**Tuning the mean nearest-neighbour distance of YSc4In3N8 (Pm) by means of the share of In replaced by Al**

Target: a mean nearest-neighbour distance of 2.20 Å for YSc4In3N8 (Pm), within 0.01 Å. The setting varied is share of In replaced by Al, and each run is carried out with PBEsol in VASP 6.6.1. Only the settings 0, 33.3, 66.7 and 100 % are available for runs in this workflow.

A first calculation at 66.7 % returns 2.16 Å.

The result falls short of the target. To establish the direction, a further run is made at 0 %, returning 2.26 Å.

A linear estimate from the last two results puts the target at roughly 40 %, so the next run is at 33.3 %. It gives 2.21 Å.

The result is close enough to 2.20 Å, and the search stops here after three runs.